For Si15Ge (Amm2), the biaxial strain in the (010) plane is sought at which the mean nearest-neighbour distance comes to 2.3315 Å within 0.0020 Å. The runs use PET-OMAD-S in UPET. Calculations are available only at the following settings: -2.4, -1.6, -0.8 and 0 %.

At -0.8 %, the first run yields 2.3437 Å.

It is known that stretching a crystal usually moves its atoms apart. As the value is too high, the search moves to -1.6 % and obtains 2.3323 Å. This is within the tolerance, which ends the search after two runs.